Finding the pressure for a target Poisson's ratio in LaAgSb2 (P4/nmm)

The goal is the pressure at which LaAgSb2 (P4/nmm) has a Poisson's ratio of 0.2901, to within 0.0009. Runs use PBEsol in VASP. Runs are only possible at the settings 0, 2, 4 and 8 GPa.

Starting at 0 GPa, the result is 0.2838.

2 GPa is tried next and gives 0.2907. It was the only direction left, because the first run used an extreme setting and its value was too low.

This meets the target of 0.2901 within tolerance, and the search ends after two runs in total.